The task was to find a crystal with a minimum direct gap of 1.227 eV, within 0.050 eV, among 11 crystals of space group I-4m2. Calculations used r2SCAN+D3(BJ) in VASP, one crystal after another.

We started from earlier results. The table gives the mean nearest-neighbour distance for each candidate.

| candidate | mean nearest-neighbour distance (Å) |
|---|---|
| Al3Sb2As | 2.57 |
| In5As4P | 2.61 |
| AlGa4As4P | 2.42 |
| AlGa2P3 | 2.35 |
| AlGa4SbAs4 | 2.47 |
| RbCa2AsSe | 2.91 |
| AlIn2P3 | 2.46 |
| AlGa4As4N | 2.32 |
| Al4GaAs3P2 | 2.40 |
| Ge2CO2 | 1.83 |
| AlIn2As2P | 2.50 |

For crystals of space group I-4m2, earlier data linked mean nearest-neighbour distance and minimum direct gap. A larger mean nearest-neighbour distance mostly came with a smaller minimum direct gap. That guided which candidate we tried. AlGa4As4P was calculated first. The minimum direct gap was 1.510 eV. The result was above the target. We chose AlIn2As2P, whose mean nearest-neighbour distance was larger at 2.50 Å. It gave 1.209 eV. That was within the tolerance, so this crystal was the one sought. No more crystals were tried.